# Finding the pressure that gives Ru2BiAsO6 (R3) a chosen lattice parameter c

This search asks which pressure gives Ru2BiAsO6 (R3) a lattice parameter c of 12.530 Å, with a tolerance of 0.030 Å. The answer comes from a series of calculations with rev-vdW-DF2 in CP2K. Only 0, 3, 6 and 12 GPa are available as settings for the runs, and any answer must be chosen from among them.

The first run is made at 0 GPa and gives a value of 12.872 Å. With a value that is too high, we can use what physics tells us to pick the next setting. In this case pressure usually shortens the lattice parameters, which points toward 3 GPa, and that setting gives 12.676 Å. A straight line through the last two runs reaches the target at about 5.2 GPa. The nearest setting available is 6 GPa, and it gives 12.510 Å. That result is close enough to the target, 12.530 Å, and the search ends after three runs.

Before moving on, let us collect the runs we have just described in one table, keeping the order in which they were done.

```
pressure (GPa)   c (Å)
0               12.872
3               12.676
6               12.510
```